Problem: which of 9 crystals that contain silicon has a density of 9.88 g/cm³, within 0.20 g/cm³? I calculate the density with PBEsol in VASP 6.6.1, one candidate at a time. I use the known mean atomic mass of the candidates, given in the following table.

| candidate | structure | mean atomic mass (u) |
|---|---|---|
| ZrTi2NbSi4 | Pmmm | 49 |
| ScRe2SiC | Cmcm | 91 |
| TiSiO4 | P2_1/c | 23 |
| NbVSi2 | Immm | 50 |
| Nb3W2Si3 | P6_3/mcm | 91 |
| Si3Ge | P2_1/m | 39 |
| NbVSi4 | C2/m | 43 |
| ZrTiSi | P-62m | 56 |
| ZrSi2Ge2C | P3m1 | 51 |

Earlier results for crystals that contain silicon show that those with a higher mean atomic mass mostly have a higher density. I use this to choose the next candidate. The first candidate is NbVSi2. Its density is 5.89 g/cm³. Since that falls short, I pick Nb3W2Si3, with the higher mean atomic mass of 91 u. Its result is 9.95 g/cm³. This crystal meets the requirement, and the search ends.